Which biaxial strain in the (0001) plane brings the c-axis lattice thermal conductivity at 300 K of ZnS (wurtzite) to 29.8 W/(m K)? We accept results within 0.5 W/(m K). Each run is done with UPET at the PET-OMat-S level. The list of possible settings is fixed: -0.8, 0, +0.8 and +1.6 %. Runs at other settings are not possible.

The first run, at 0 %, gives 32.8 W/(m K). The result lies above the target. A second run at +0.8 % should show the direction. It gives 29.6 W/(m K). This matches 29.8 W/(m K) within the tolerance. No further runs are needed. If exactly 29.8 W/(m K) is needed, interpolation points to about +0.750 %.